Here we search among crystals. There are 13 crystals that contain silicon to choose from. We want a transverse speed of sound of 5.051 km/s (within 0.200 km/s). Each calculation uses UPET with PET-MAD-S 1.6 and covers one candidate.

We already know the mean atomic mass for every candidate. Here it is:

```
candidate	structure	mean atomic mass (u)
Si3As3N	P6_3/m	46.15
SiSn	rock salt	73.40
SiSn2Pb	P3m1	118.18
SiSn	wurtzite	73.40
ZrTiNb4Si12	P2	47.10
BeSiN2	Pca2_1	16.28
WMoSiB	P3m1	79.67
Nb4WSi5	R-3m	69.59
Ti2TaNbSi8	Cm	49.52
TaMoSiC	R3m	79.25
Si5CN8	I-4	18.89
Si3Ge5	P-43m	55.93
SiC	wurtzite	20.05
```

Here a rule from crystals that contain silicon helps. As the mean atomic mass goes up, the transverse speed of sound mostly goes down in these crystals. We choose accordingly.

We start with Si5CN8. The result is 7.042 km/s.

Above the target, so the next candidate should have a higher mean atomic mass. ZrTiNb4Si12, at 47.10 u, gives 4.941 km/s.

So this is the crystal that matches the target of 5.051 km/s. The search ends.